## Target minimum direct gap for Cu6Hg3As4S12 (R3): a scan over strain along [0001] under uniaxial stress

The aim is to find the strain along [0001] under uniaxial stress at which the minimum direct gap of Cu6Hg3As4S12 (R3) reaches 2.088 eV, within 0.005 eV. Calculations with r2SCAN0 in the unnamed code answer this. Before these calculations, all structures had been relaxed with PBEsol. Only the settings -1.5, 0, +1.5 and +3 % were available for the runs.

At 0 %, the calculation yields 2.171 eV.

The value exceeds the target. A second run at +3 % is needed to find the direction. It yields 2.087 eV. The result is within the tolerance. No further runs are needed.